Determination of the biaxial strain in the (10-10) plane that sets the volume per atom of Ti2AlC (P6_3/mmc)

For Ti2AlC (P6_3/mmc), the biaxial strain in the (10-10) plane is varied until the volume per atom equals 14.72 Å³ within 0.05 Å³. Each run uses HSE06 in the unnamed code. Only the settings 0, +1.5, +3 and +4.5 % are accessible to the calculations.

At 0 %, the first calculation yields 13.69 Å³.

The current value is too low. Since stretching a crystal usually gives it more volume, the next run moves to +3 %, which gives 14.37 Å³.

A straight line through the last two runs reaches the target at about +4.5 %. The nearest available setting is +4.5 %, which gives 14.72 Å³.

With this result inside the tolerance of the target, the search is complete.